### Screening crystals that contain zirconium for a target band gap

In this protocol the band gap of 9 crystals that contain zirconium is calculated one crystal after the other with G0W0@LDA in ABINIT 10.8.3 until one of them reaches 3.70 eV within 0.09 eV. As a preliminary step, the crystal structures had been relaxed with LDA, and these structures were then used unchanged.

Already available for every candidate is the mean atomic mass, listed in the following table.

<table>
<tr><th>candidate</th><th>mean atomic mass (u)</th></tr>
<tr><td>ZrTiO4 (Cmmm)</td><td>34</td></tr>
<tr><td>ZrGeO4 (P-4m2)</td><td>38</td></tr>
<tr><td>ZrHfO4 (P-4m2)</td><td>56</td></tr>
<tr><td>ZrO2 (fluorite)</td><td>41</td></tr>
<tr><td>ZrSiO4 (Cmmm)</td><td>31</td></tr>
<tr><td>ZrTiO4 (P-4m2)</td><td>34</td></tr>
<tr><td>SrZrO3 (cubic perovskite)</td><td>45</td></tr>
<tr><td>ZrO2 (P4_2/nmc)</td><td>41</td></tr>
<tr><td>BaZrO3 (cubic perovskite)</td><td>55</td></tr>
</table>

For crystals that contain zirconium, earlier results indicate that a higher mean atomic mass mostly comes with a larger band gap, so the next candidate is picked accordingly.

The search starts with ZrO2 (P4_2/nmc), whose band gap is calculated to be 5.78 eV. Because the last result is too high, we move to ZrSiO4, whose mean atomic mass of 31 u is lower. The calculation yields 3.45 eV. The result is below the target, so we continue with ZrTiO4 (Cmmm), a candidate with a higher mean atomic mass (34 u), and obtain 3.70 eV. With this value inside the tolerance, the crystal sought has been found, and the search ends after three runs.